Which of 14 crystals with the Heusler structure has a heat capacity at 300 K of 22.93 J/(K·mol of atoms), within 0.08 J/(K·mol of atoms)? To find out, the heat capacity at 300 K was calculated for one candidate after another with PET-OMAD-S in UPET. The following table shows the volume per atom of each candidate, which was obtained in earlier calculations.

| candidate | volume per atom (Å³) |
|---|---|
| LiIn2Ru | 16.604 |
| YInPd2 | 18.695 |
| Mg2AgRh | 15.852 |
| ScInCu2 | 15.749 |
| Zn2AgAu | 15.156 |
| Li2AgAu | 14.567 |
| ScNi2Sn | 14.705 |
| LiIn2Pd | 17.282 |
| ScInNi2 | 14.781 |
| TiTaNb2 | 17.236 |
| Ga2IrRu | 13.492 |
| AlRu2W | 13.959 |
| Al2NiMo | 13.315 |
| ZrInCu2 | 15.948 |

In earlier results for crystals with the Heusler structure, the volume per atom and the heat capacity at 300 K mostly rise together, with a larger volume per atom going with a higher heat capacity at 300 K, and this guided the choice.

1. The search started with ZrInCu2, giving a heat capacity at 300 K of 24.62 J/(K·mol of atoms).
2. As this is too high, a crystal with a smaller volume per atom was needed, and Al2NiMo, at 13.315 Å³, gives 22.89 J/(K·mol of atoms).

This is close enough to 22.93 J/(K·mol of atoms) to meet the tolerance, so this crystal is the one that was wanted.